### Search among crystals with the wurtzite structure for a given lattice parameter a

Target: a lattice parameter a of 4.040 Å within 0.040 Å, among 9 crystals with the wurtzite structure. Each candidate is calculated in turn with MACE-MPA-0 in MACE 0.3.16.

Candidates and their known mean atomic mass:

| candidate | mean atomic mass (u) |
|---|---|
| HgO | 108.3 |
| BeTe | 68.3 |
| ZnO | 40.7 |
| BiP | 120.0 |
| BeS | 20.5 |
| BeO | 12.5 |
| BeSe | 44.0 |
| CuI | 95.2 |
| InN | 64.4 |

Earlier results for crystals with the wurtzite structure show that a higher mean atomic mass mostly goes with a larger lattice parameter a. This guides the choice of candidates.

For BiP, the first candidate, lattice parameter a is 4.895 Å.

Above the target, so a lower mean atomic mass is tried next. BeTe, at 68.3 u, gives 4.030 Å.

Done after two runs: BeTe reaches 4.030 Å.